The question here is at which share of V replaced by Mo the density of VCoSi (half-Heusler) reaches 6.8 g/cm³, within 0.1 g/cm³. We answer it with PET-OMat-S calculations in UPET 0.3.1. Runs can be done at 0, 25, 50, 75 and 100 %, but not at any setting in between or beyond.

A first calculation at 50 % yields 6.5 g/cm³. We are below the target, and with only one run we cannot say which way to go. Trying 25 % gives 6.1 g/cm³. A linear estimate from the last two runs points to about 69 %. We use 75 %, the nearest setting we can run, and obtain 6.8 g/cm³. That is close enough to the target of 6.8 g/cm³, so the search ends after three runs.